Finding the share of Cu replaced by Cd that gives Cu7Pd (Pmmm) the wanted lattice parameter a

The question for Cu7Pd (Pmmm) is at which share of Cu replaced by Cd its lattice parameter a reaches 2.629 Å, within 0.005 Å. I am answering it with LDA calculations in VASP. I have set up calculations at 0, 3.57, 7.14 and 14.29 % only. Settings between these values are not possible.

My first calculation was at 3.57 %. The result is 2.610 Å.

That is too low, but from one run I cannot yet say which way the setting should change. A second run at 7.14 % gives 2.629 Å.

This meets the target within the tolerance, so I concluded the search after two runs.